Calculations with PET-OMat-S in UPET 0.3.1 are used to locate the biaxial strain in the (110) plane at which the volume per atom of AgGaS2 (I-42d) equals 21.695 Å³ to within 0.040 Å³. Runs are available only at -1.6, -0.8, 0, +0.8 and +1.6 %.

Run 1 at 0 %: 22.111 Å³. The current value is too high, and stretching a crystal usually gives it more volume. This points to -1.6 % as the next setting. It gives 21.723 Å³. This meets the target of 21.695 Å³ within the allowed deviation. No further runs are needed.